**Search over pressure for a target volume per atom of KAuSeO6 (P312)**

At which pressure does KAuSeO6 (P312) reach a volume per atom of 15.29 Å³, within 0.10 Å³? This is determined by calculations with PBE in ABINIT. The data set contains runs at 0, 4, 8 and 12 GPa and at no other settings.

Run 1: 8 GPa, result 13.42 Å³.

0 GPa is chosen next. The value so far is too low, and pressure lowers the volume per atom. The run with 0 GPa gives 15.35 Å³. This is within the tolerance, and the search ends.